**Target shear modulus among crystals of space group Cmm2**

Which of 9 crystals of space group Cmm2 has a shear modulus of 31.5 GPa, within 1.0 GPa? Candidates are calculated one at a time with GFN1-xTB in tblite 0.8.0. Earlier calculations give the volume per atom of each candidate:

```
candidate   volume per atom (Å³)
Si5Sn2Pb                   25.64
Si5Sn3                     24.53
Al2In2AsP3                 23.70
Ga2In2AsP3                 24.20
Si3Ge2SnC2                 16.30
In4As3P                    27.67
Si3Ge2PbC2                 17.28
Si21Ge2Sn                  23.63
Si5GeSn2                   23.62
```

Within crystals of space group Cmm2, candidates with a larger volume per atom have mostly shown a lower shear modulus in earlier results, which directs the selection.

Starting with Si5Sn2Pb, the result is 21.2 GPa.

To raise the result, Si21Ge2Sn is tried, with a smaller volume per atom of 23.63 Å³. It gives 32.0 GPa.

The search stops here, since this crystal matches 31.5 GPa.